The task is to find, among 11 point defects in crystals that contain selenium, a crystal whose change in volume per atom is 2.29 % within 0.10 %. The calculations use PBE+D3(BJ) in GPAW. They are done one candidate at a time.

Earlier calculations give the distance to the site's neighbours of each candidate. The table lists these values.

```
candidate,crystal structure,defect,mean distance to neighbours (Å)
NbSeS,R3m,25% P,2.44
GaInSe2,R3m,"14.3% Pb, +2% biaxial strain in the (0001) plane",2.87
WSe2,P6_3/mmc,"25% Ta, +0.8% biaxial strain in the (0001) plane",2.57
ZrHf3Se8,P-3m1,12.5% I,2.94
WMoSe3S,P3m1,25% Nb,2.56
Sn3Se4S2,P3m1,25% Bi,3.03
Sn2TeSeS2,P3m1,"12.5% Ga, +1% biaxial strain in the (0001) plane",2.83
W3MoSe3S5,P3m1,"Sb-doped, cell of 36 atoms",2.77
BiSeI,Pnma,12.5% As,2.81
TaWSe2S2,P3m1,"Cl-doped, cell of 24 atoms",2.55
TaMoSe3S,P3m1,8.33% P,2.46
```

Among point defects in crystals that contain selenium, a larger distance to the site's neighbours mostly goes with a larger change in volume per atom. Earlier results show this. It guides which candidate to try next.

The search begins with WSe2 with 25% Ta, which gives -0.07 %. We are below the target. We pick a crystal with a larger distance to the site's neighbours. That is ZrHf3Se8 with 12.5% I, with 2.94 Å, and it gives 2.38 %. This is the crystal we wanted. No further candidates are needed.